### Finding a crystal with a specified formation energy among crystals that contain gallium

The search is for a crystal among 11 crystals that contain gallium whose formation energy is -0.1333 eV/atom within 0.0300 eV/atom. Calculations with PBEsol in VASP 6.6.1 are done for one candidate at a time. Values of mean atomic mass are known in advance for all candidates and are shown below.

| candidate | structure | mean atomic mass (u) |
|---|---|---|
| ScGaGeSe4 | I-4m2 | 71.9 |
| Y3AlGa3InN8 | C222 | 45.6 |
| AlGaIn2As4 | Amm2 | 78.3 |
| GaAuS2 | P3m1 | 82.7 |
| Ga3In2N5 | R-3m | 50.9 |
| KGa9Co2 | P6/mmm | 65.4 |
| AlGa4In3P8 | Pm | 56.1 |
| Al2GaIn3Sb4As2 | C2 | 92.1 |
| YGa2InO6 | R32 | 43.9 |
| AlGaIn2Sb4 | Amm2 | 101.7 |
| Mn2AlGaGe2 | P4mm | 58.6 |

Among crystals that contain gallium, mean atomic mass and formation energy mostly rise together according to earlier results. This trend was used to pick the next candidate. Y3AlGa3InN8 was calculated first and gives -0.8176 eV/atom. This is too low, so a crystal with a higher mean atomic mass is taken next: ScGaGeSe4, with a mean atomic mass of 71.9 u. It gives -0.7177 eV/atom. The value is too low. A candidate with a higher mean atomic mass, Al2GaIn3Sb4As2 at 92.1 u, was calculated next and yields 0.0150 eV/atom. A straight line through the last two results puts the target at a mean atomic mass of about 88.0 u. Of the remaining candidates, GaAuS2 comes nearest (82.7 u), and it gives -0.2376 eV/atom. No crystal meeting the criterion was identified in four runs. The required mean atomic mass is estimated to lie between 82.7 u and 92.1 u, judging from the results obtained and the rule followed in the search. None of the candidates not yet computed has a value in that range. The best result was recorded for GaAuS2: -0.2376 eV/atom.